The aim is to find, among 14 crystals that contain carbon, one with a density of states near the Fermi level of 0.099 states/eV per atom to within 0.010 states/eV per atom. Each candidate is calculated in turn with HSE03 in the unnamed code. Known values of the mean nearest-neighbour distance, from earlier calculations, are as follows:

```
candidate	mean nearest-neighbour distance (Å)
ZrTi3C4 (Cmmm)	2.1814
ZrTa3C4 (Cmmm)	2.2317
AuPd5C2 (C2)	2.0530
ZrHf3C4 (Cmmm)	2.3235
Zr3HfCN3 (Pm-3m)	2.2928
HfTi3CN3 (Pm-3m)	2.1634
CoPd5C2 (C2)	1.9504
Ti2AlC (P6_3/mmc)	2.2900
ZrNb3C4 (Cmmm)	2.2367
HfNb3CN3 (Pm-3m)	2.2186
HfTa3CN3 (Pm-3m)	2.2165
Pd5PtC2 (C2)	2.0417
Ti2GeC (P6_3/mmc)	2.2642
NiPd5C2 (C2)	1.9732
```

The choice is guided by earlier results for crystals that contain carbon: where the mean nearest-neighbour distance is larger, the density of states near the Fermi level is mostly lower.

The calculation for HfTa3CN3, the first candidate, yields a density of states near the Fermi level of 0.394 states/eV per atom.

This is too high, so the next candidate has a larger mean nearest-neighbour distance: ZrHf3C4, with 2.3235 Å. It gives 0.105 states/eV per atom.

That meets the target of 0.099 states/eV per atom within the tolerance. The search ends here, after two runs.